Using VASP and PBE, a series of runs was performed on BaSnO3 (cubic perovskite) to locate the pressure at which its maximum zone-centre phonon frequency without LO shift equals 632 cm⁻¹ within 8 cm⁻¹. Only the following settings can be computed: 0, 5, 10 and 20 GPa.

The search begins at 0 GPa, where the result is 581 cm⁻¹. With the first run at the outermost setting and its value too low, only settings on the opposite side are left to consider. The next run, at 5 GPa, gives 627 cm⁻¹. As this lies within the tolerance around the target value, 632 cm⁻¹, the search stops here after two runs.